At what strain along [001] under uniaxial stress does the product of resistivity and mean free path of TaC (rock salt) come to 7.15 ×10⁻¹⁶ Ω m², within a tolerance of 0.01 ×10⁻¹⁶ Ω m²? Calculations with r2SCAN in the unnamed code are used to find out. For this question the available runs cover 0, +1.2, +2.4 and +3.6 % only.

The opening run is made at 0 % and comes out at 6.93 ×10⁻¹⁶ Ω m². The opening run sat at the end of the available range and fell short of the target. Only one direction is left to try, so +1.2 % follows, with a result of 7.06 ×10⁻¹⁶ Ω m². A linear estimate from the last two results puts the target near +2.0 %, so the next run is at +2.4 %, the closest setting available, and gives 7.11 ×10⁻¹⁶ Ω m². Taking a straight line through the previous two runs, the target falls at about +3.4 %, and the closest setting that can be used, +3.6 %, produces 7.14 ×10⁻¹⁶ Ω m². The value is close enough to the target of 7.15 ×10⁻¹⁶ Ω m², which ends the search after four runs.